Calculations with r2SCAN, performed with the unnamed plane-wave code, are used to establish at which biaxial strain in the (10-10) plane the mean nearest-neighbour distance of Ba2LaTaO6 (R-3) comes to 2.1943 Å within 0.0010 Å. The settings open to calculation are restricted to -2.4, -1.2, 0, +1.2 and +2.4 %.

The first run, at 0 %, gives 2.1837 Å. The value obtained so far is too low. Since stretching a crystal usually moves its atoms apart, the next run is made at +2.4 %, which gives 2.1943 Å. Since this falls within the tolerance, the search is complete, two runs having been made.